# Finding a target maximum zone-centre phonon frequency without LO shift among crystals of space group P4mm

Among 12 crystals of space group P4mm, one with a maximum zone-centre phonon frequency without LO shift of 186.7 cm⁻¹ ± 20.0 cm⁻¹ is to be found. SevenNet-l3i5 calculations in SevenNet are made for one candidate at a time. Values of mean nearest-neighbour distance, known for each candidate from previous calculations, are summarised in the following table.

\begin{tabular}{lr}
\hline
candidate & mean nearest-neighbour distance (Å) \\
\hline
IrRuSiGe & 2.5490 \\
MnAlCoNi & 2.4368 \\
CoNiPtRu3 & 2.5748 \\
Ti2SnPb3O9 & 2.0397 \\
CsNbO3 & 2.1501 \\
CrInFeCu & 2.5504 \\
ZrHf2TiN4 & 2.1974 \\
Al3NiCuPt & 2.5743 \\
LaCeTa2Te2 & 3.0400 \\
Mg2MnZnO4 & 2.1317 \\
AlCuIrRu & 2.5668 \\
ZrNbPb2O6 & 2.1364 \\
\hline
\end{tabular}

The candidates were chosen with the help of a trend seen in earlier results for crystals of space group P4mm: where the mean nearest-neighbour distance is larger, the maximum zone-centre phonon frequency without LO shift is mostly lower. The first candidate is CsNbO3, for which 847.7 cm⁻¹ is obtained. Too high a value is found, so the search moves to a larger mean nearest-neighbour distance. For LaCeTa2Te2, with 3.0400 Å, 179.3 cm⁻¹ is obtained. This crystal is therefore the one that was sought, and the search ends after two runs.